## Using the strain along [100] under uniaxial stress to bring the transverse strain of ZrTiPb2O6 (Pmm2) to a chosen value

The question was at which strain along [100] under uniaxial stress the transverse strain of ZrTiPb2O6 (Pmm2) would reach 0.695 %, within 0.060 %, and we answered it with PBEsol calculations in Quantum ESPRESSO. Only the settings -1.5, -0.75, +0.75 and +1.5 % are admissible for the calculations.

To begin with we ran at −0.75 %, and the result was 0.319 %.

At this point the value was too low. We knew that a crystal that is stretched in one direction usually shrinks across it, so we moved to −1.5 %, which gave 0.678 %.

That fell inside the tolerance, and we were done after two runs.